**Screening crystals of three elements for a specified density**

Among 11 crystals of three elements, a density of 8.193 g/cm³, within 0.100 g/cm³, is sought. Each candidate is calculated in turn with HISS in the unnamed code. For all candidates the mean atomic mass is known and listed below.

```
candidate          mean atomic mass (u)
MnAlCu2 (Heusler)                    52
Ti3Zn2W (P4/mmm)                     76
BaCaPb4 (Pnma)                      168
SrCo2O3 (Cmmm)                       42
Y3Zn2Ag (P4/mmm)                     84
Nb2CuSi2 (Immm)                      61
LuVO4 (I4_1/amd)                     48
Co2SiGe (P2_1)                       55
HfGeSe4 (I4_1/a)                     95
LiLaO2 (P6_3/mmc)                    44
Y3GaO (Pm-3m)                        70
```

Among crystals of three elements, those with a higher mean atomic mass have mostly had a higher density in earlier results, and the search uses this.

Starting with Y3Zn2Ag gives a density of 5.963 g/cm³. The value lies below the target, so BaCaPb4 is chosen for its higher mean atomic mass, 168 u. It yields 8.215 g/cm³. That is close enough to the target, and this crystal is the one looked for.